Here we search 10 crystals of space group P3m1 for a density of states near the Fermi level of 0.5 states/eV per atom within 0.1 states/eV per atom. We run PBEsol calculations in Quantum ESPRESSO, one candidate after the other. From earlier calculations we already know the volume per atom of every candidate. These values are collected in the following table.

| candidate | volume per atom (Å³) |
|---|---|
| SiGePbC | 19.602 |
| AlGa3Sb2P2 | 24.152 |
| Zr2TaC2N | 11.847 |
| TiMoSeS | 15.132 |
| AlGa2AsN2 | 14.504 |
| InNi3AgBi | 15.315 |
| AlBSbN | 14.427 |
| Cu2AgAu | 14.326 |
| HfTaVN3 | 10.119 |
| Ga3SbP2 | 22.690 |

We can use what is known about crystals of space group P3m1. In earlier results, those with a larger volume per atom mostly had a lower density of states near the Fermi level, and we choose the next candidate accordingly.

The first candidate is TiMoSeS, and its density of states near the Fermi level comes out as 0.7 states/eV per atom. To bring the result down, we pick a crystal with a larger volume per atom, namely SiGePbC at 19.602 Å³. The calculation gives 0.1 states/eV per atom. A straight line through the last two results puts the target at a volume per atom of about 16.622 Å³. Of the candidates left, InNi3AgBi comes nearest, with 15.315 Å³, and it gives 0.5 states/eV per atom. The calculation for InNi3AgBi gives 0.5 states/eV per atom, which meets the target. In all, the search took three runs.